Which of 9 crystals that contain magnesium has a formation energy of -1.8056 eV/atom, within 0.0500 eV/atom? I calculate the formation energy with PBEsol in VASP 6.6.1, one candidate at a time. I start from the volume per atom of each candidate, known from earlier calculations:

| candidate | volume per atom (Å³) |
|---|---|
| MgCdC2O6 (R-3) | 10.299 |
| MgGa4CdO8 (F-43m) | 11.009 |
| MgSn2PbTe4 (Imma) | 30.577 |
| MgZn3Se4 (P3m1) | 23.305 |
| MgZn6O7 (R3m) | 11.847 |
| MgCu2SnS4 (I-4) | 20.230 |
| Mg2TiMnO6 (P4/mmm) | 10.435 |
| MgIr2O4 (spinel) | 11.593 |
| Ba2Mg4Bi3As (Cm) | 31.519 |

Earlier results for crystals that contain magnesium show that those with a larger volume per atom mostly have a higher formation energy. I use this to guide my choice.

My first calculation is for Ba2Mg4Bi3As, and it gives -0.7046 eV/atom. Too high, so the next candidate should have a smaller volume per atom. I pick MgCu2SnS4, with 20.230 Å³, which gives -0.6290 eV/atom. The result for MgCu2SnS4 moved away from the target, against the rule of thumb, so the volume per atom is not all that counts. I carry on with the search. Since the value is too high, I choose a crystal with a smaller volume per atom, namely MgCdC2O6 at 10.299 Å³. Its result is -1.7883 eV/atom. This candidate is the one I wanted, found after three runs.